# Tuning the mean nearest-neighbour distance of SiGe5N8 (R-3m) through the biaxial strain in the (0001) plane

The question was at which biaxial strain in the (0001) plane the mean nearest-neighbour distance of SiGe5N8 (R-3m) reached 1.934 Å, within 0.002 Å. We answered it with PET-OMat-S+D3(BJ) calculations in UPET. The answer had to come from runs at 0, +1, +2 and +3 %. Those were the only settings allowed.

First we tried 0 %. That gave 1.909 Å. So far the result was too low. It is known that stretching a crystal usually moves its atoms apart. That pointed to +1 % as the next setting. The run gave 1.921 Å.

A linear estimate put the target at about +2.1 %. The next run used +2 %, the nearest setting. Result: 1.933 Å. This lay within the tolerance of the target, so we stopped.